At which biaxial strain in the (001) plane does Al4As3P (Pmm2) attain a density of 3.35 g/cm³ (tolerance 0.01 g/cm³)? This is addressed with PET-MAD-S 1.6 calculations performed in UPET 0.3.1. Calculations are available only at the following settings: 0, +1, +2 and +3 %.

At +2 %, the initial calculation yields 3.32 g/cm³. The result so far is too low. Given that stretching a crystal usually lowers its density, +1 % is chosen next and yields 3.35 g/cm³. This agrees with the target within the tolerance. The search ends after two runs.